# Finding a crystal with a target minimum direct gap among crystals that contain tin

Suppose we need a crystal with a minimum direct gap of 3.5 eV, within 0.1 eV, and we have 11 crystals that contain tin to choose from. The minimum direct gap is calculated with PBE in VASP, one candidate at a time.

The table below lists the mean nearest-neighbour distance of all candidates, taken from calculations done earlier.

| candidate | mean nearest-neighbour distance (Å) |
|---|---|
| Hf3SnO8 (Pmm2) | 2.0475 |
| Si3Sn (R3m) | 2.4299 |
| Ca2SnPbO6 (C2/m) | 2.1495 |
| Sr2TiSnO6 (Amm2) | 2.0969 |
| La2SnPbS6 (I4/m) | 2.6300 |
| ZrSiSnO6 (P2) | 1.7750 |
| HfSnO4 (I4_1md) | 2.0912 |
| Zr2SnN4 (Imma) | 2.1289 |
| NbInSn2O6 (Amm2) | 2.0104 |
| Hf3SnO8 (P-43m) | 2.0732 |
| Tl2SnPbI6 (P4/m) | 3.2839 |

A helpful pattern comes from earlier results for crystals that contain tin: when the mean nearest-neighbour distance is larger, the minimum direct gap is mostly smaller. We use this to decide where to look.

The first candidate is Ca2SnPbO6, and the calculation gives a minimum direct gap of 1.1 eV. That falls short of the target, so we move to a smaller mean nearest-neighbour distance and calculate ZrSiSnO6 (1.7750 Å). The result is 3.5 eV. With this result we have found the crystal we were after, and no further calculations are needed. In total, the search for 3.5 eV took two runs.